# A search over the share of P replaced by Sb for a target mean nearest-neighbour distance in NaMgP (P6_3mc)

The aim is a mean nearest-neighbour distance of 2.7208 Å for NaMgP (P6_3mc), within 0.0100 Å, by changing the share of P replaced by Sb. Each setting was calculated with r2SCAN, using the unnamed plane-wave code. One thing to be aware of is that the setting cannot be varied freely. Runs are possible at 0, 25, 50, 75 and 100 % and at no other values.

At 25 %, the starting point, the result is 2.6822 Å. Too low so far. To see which way the value moves, a second run was made at 0 %, with the result 2.6479 Å. A linear estimate from the last two runs suggests 53 %. I ran the nearest available setting, 50 %, and got 2.7164 Å. Since this is within the tolerance, the search is finished, with three runs in total.